## Screening crystals of space group P4mm by density of states near the Fermi level

Which of 8 crystals of space group P4mm has a density of states near the Fermi level of 0.7 states/eV per atom, within 0.1 states/eV per atom? We calculate the density of states near the Fermi level for one candidate at a time with RPBE in Quantum ESPRESSO. The crystal structures had been relaxed with PBEsol before these calculations.

The table below lists the known mean atomic mass of each candidate.

```
candidate   mean atomic mass (u)
ScTaGe2Te2                 104.4
ReMoO6                      47.3
CoNiCu2                     61.2
ScGe2SbTe2                  94.5
Co3Au3Ru2                  121.2
NiCu2Ir                     94.5
MnAlCoNi                    49.9
Fe2Co3Pt3                  109.2
```

To choose the next candidate, we rely on a trend seen in earlier results for crystals of space group P4mm: a higher mean atomic mass mostly comes with a higher density of states near the Fermi level.

Starting with NiCu2Ir, we get 1.0 states/eV per atom.

That is too high, so next comes a crystal with a lower mean atomic mass: CoNiCu2, whose mean atomic mass is 61.2 u. It gives 0.7 states/eV per atom.

With this result inside the tolerance, the search has found its crystal after two runs.